**Finding the share of Ga replaced by In at which Ga3AlN4 (Pmc2_1) reaches a given lattice parameter b**

The task is to determine at which share of Ga replaced by In the lattice parameter b of Ga3AlN4 (Pmc2_1) comes to 11.3752 Å within 0.0500 Å. Each run is an LDA calculation in SIESTA 5.4.2. The setting cannot be varied freely here, because results can be obtained at 0, 50, 83.3 and 100 % and at no other values.

At 0 %, the starting point, the result is 10.8777 Å.

With the first setting taken from one end of the range, the value it gives is too low, and so the search can only continue in one direction. Moving on to 50 %, we obtain 11.3562 Å. The result is within the tolerance of the target, so we stop here, having made two runs.